The question addressed here was at which share of As replaced by P the volume per atom of InAs (zinc blende) would equal 27.352 Å³ to within 0.100 Å³. It was answered with r2SCAN+D3(BJ) calculations in VASP. The grid of settings comprised 0, 25, 50, 75 and 100 % only.

The first run, at 50 %, gave 26.694 Å³. Since the value was below the target and one run gave no indication of direction, a second calculation was performed at 75 %, yielding 26.031 Å³. A straight line through the last two runs reached the target at about 25 %. The nearest available setting was 25 %, which gave 27.378 Å³. This lay close enough to the target of 27.352 Å³, and the search stopped after three runs.